The question for this part of the work was which of 11 crystals that contain tantalum reaches a mean nearest-neighbour distance of 2.7810 Å, within 0.0300 Å. We answered it with PBE calculations in VASP, one candidate after another. For each candidate we already had the mean atomic mass, as shown in the following table.

| candidate | structure | mean atomic mass (u) |
|---|---|---|
| CsNaTa2O6 | P4/mmm | 61.4 |
| TaCu2Ru | P4/mmm | 102.3 |
| TaMnAlNi | F-43m | 80.4 |
| Ti3TaSi4 | Pmmm | 54.6 |
| TiTaW2 | P4mm | 149.1 |
| Ta2AlGa | Cmmm | 114.7 |
| TaVO4 | Cmmm | 49.3 |
| ZrTa2CdO8 | Cm | 57.8 |
| TaPd3 | I4/mmm | 125.1 |
| TaNb4C2N3 | P-6m2 | 61.9 |
| Ta5As6 | P6_3/mcm | 123.1 |

Within crystals that contain tantalum, earlier results show the mean atomic mass and the mean nearest-neighbour distance rising together for the most part, with a higher mean atomic mass mostly meaning a larger mean nearest-neighbour distance, and this informed the order of the search.

1. Our starting point was TaCu2Ru, for which the calculation gave 2.6162 Å.
2. This is too low, so we turned next to a crystal with a higher mean atomic mass, namely Ta5As6, whose mean atomic mass is 123.1 u. It gave 2.6064 Å.
3. The value for Ta5As6 went the wrong way, contrary to the rule we had assumed, so other influences besides the mean atomic mass must play a part. We kept searching. As that fell short of the target, TiTaW2 followed, a crystal with a higher mean atomic mass (149.1 u), and it gave 2.7608 Å.

The search therefore stopped with this crystal as the one being looked for.